Matching a required shear modulus within crystals of four elements

The task is to find which of 10 crystals of four elements has a shear modulus of 18.22 GPa, within 2.00 GPa. We calculate the shear modulus one candidate at a time with MACE-MPA-0+D3(BJ) in MACE.

Earlier calculations give the volume per atom of each candidate, as listed below.

| candidate | volume per atom (Å³) |
|---|---|
| ZnCdSeS (R3m) | 24.0 |
| CdHgSeS (R3m) | 27.5 |
| BeCd2HgS4 (Pmm2) | 21.9 |
| BaCaSb4O12 (P-31m) | 14.7 |
| Ca2TiSnO6 (Fm-3m) | 12.4 |
| AlInCdO4 (R3m) | 12.4 |
| GaTlCu2S4 (I-4) | 20.1 |
| Y2Sc4InN7 (I4mm) | 12.5 |
| ZrHfTi2S8 (Pm) | 18.4 |
| LaLuTa2O8 (C2) | 12.7 |

Earlier results for crystals of four elements show that a larger volume per atom mostly goes with a lower shear modulus. This guides the choice of the next candidate. First, AlInCdO4 yields 38.97 GPa. That is too high, so the next candidate has a larger volume per atom: BaCaSb4O12, at 14.7 Å³. It gives 50.81 GPa. BaCaSb4O12 breaks the rule of thumb and moves the value away from the target. Other factors besides volume per atom clearly matter, so the search proceeds. To bring the value down, we pick a crystal with a larger volume per atom, GaTlCu2S4 at 20.1 Å³. It gives 23.08 GPa. The linear estimate from the last two results points to a volume per atom near 21.0 Å³. We take BeCd2HgS4 (21.9 Å³), the nearest of those left, and get 19.73 GPa. This crystal fits the target of 18.22 GPa, and the search stops here.